For RbCl (CsCl type), the volume per atom depends on biaxial strain in the (111) plane. The aim is a value of 30.34 Å³, within 0.05 Å³. The calculations are done with SevenNet-0+D3(BJ) in SevenNet 0.13.0. The settings at which a calculation may be performed are restricted to 0, +1, +2 and +3 %.

The search begins at +3 %. There the value is 31.39 Å³.
So far the result was too high. It is known that stretching a crystal usually gives it more volume. That pointed to +2 % as the next setting. The run gave 31.00 Å³.
Draw a straight line through the last two results. It meets the target near +0.3 %. The closest setting is 0 %, which gives 30.35 Å³.
The target is 30.34 Å³, and this is within the tolerance. We stop here.